**Control of the film height of GaIn3Te4 (single layer) by biaxial strain in its plane**

The target is a film height of 5.516 Å ± 0.020 Å for GaIn3Te4 (single layer). The required biaxial strain in its plane is found from PET-OMAD-S+D3(BJ) runs in UPET. Calculations are available only at -3, -1.5, 0, +1.5 and +3 %.

Starting at 0 % gives 5.561 Å. This is too high, and one run does not show the direction, so a second run follows at −1.5 %. It gives 5.641 Å. From a straight line through the last two points, the target lies near +0.8 %. The run at +1.5 %, closest to it, yields 5.480 Å. No setting meets the target of 5.516 Å. It lies between the results for the neighbours 0 % and +1.5 %, both outside tolerance. +1.5 % comes closest, at 5.480 Å, and a straight line between the two gives about +0.8 %.

All runs described above are listed below in the order performed.

| strain (%) | height (Å) |
|---|---|
| 0 | 5.561 |
| −1.5 | 5.641 |
| 1.5 | 5.480 |